One at a time, 12 crystals that contain germanium are calculated with N12 in VASP until one reaches a minimum direct gap of 3.206 eV, within 0.100 eV. Known mean atomic masses of the candidates:

| candidate | mean atomic mass (u) |
|---|---|
| GeN2 (Pa-3) | 34 |
| Zr2GeSnO8 (I-4) | 42 |
| ZnGeAs2 (I-42d) | 72 |
| MgGeSb2 (I-42d) | 85 |
| TiZn2GeO6 (R3) | 35 |
| Zr2SiGeO8 (I-4) | 34 |
| Li2MgGeSe4 (I-42m) | 53 |
| ZnCu2GeS4 (I-42m) | 49 |
| MgCu2GeSe4 (I-42m) | 67 |
| MgAg2GeSe4 (I-42m) | 79 |
| Zr2TiGeO8 (I-4) | 36 |
| MgGeAs2 (I-42d) | 62 |

Within crystals that contain germanium, earlier results indicate that the minimum direct gap is mostly smaller where the mean atomic mass is higher. This guides which candidate comes next. First calculated is MgGeSb2: 0.258 eV. This is too low, so the next candidate has a lower mean atomic mass: ZnCu2GeS4, at 49 u. It gives 0.853 eV. The value falls short of the target, which points to a lower mean atomic mass. GeN2, with 34 u, gives 3.167 eV. With this result, the crystal sought is found after three runs.